Target: a Debye temperature of 509.6 K, within 10.0 K. Candidates: 9 crystals of space group Pmmm. Each is calculated in turn with PBE in CP2K.

Earlier calculations give the mean nearest-neighbour distance of each candidate:

| candidate | mean nearest-neighbour distance (Å) |
|---|---|
| HfSiGeSnO8 | 1.9512 |
| SiGe2SnO8 | 1.8981 |
| SnPb3Se2S2 | 3.0281 |
| TiAlCoPt | 2.6246 |
| VWSi2 | 2.5207 |
| ZrTaSi2 | 2.6672 |
| CsGeI2Cl | 3.0970 |
| AlCoCu | 2.4016 |
| AlCuRh | 2.5073 |

Earlier results for crystals of space group Pmmm suggest that a larger mean nearest-neighbour distance usually comes with a lower Debye temperature. The search uses this.

The search starts with VWSi2, which gives 438.1 K. The result falls short of the target, so a crystal with a smaller mean nearest-neighbour distance follows. AlCoCu, with 2.4016 Å, gives 441.5 K. Below the target. HfSiGeSnO8 has a smaller mean nearest-neighbour distance, 1.9512 Å, and gives 586.4 K. The search for 509.6 K ends without a match. Results so far and the search rule point to a mean nearest-neighbour distance between 1.9512 Å and 2.4016 Å. None of the remaining candidates lies there. Of all three runs, the one for AlCoCu came closest, at 441.5 K.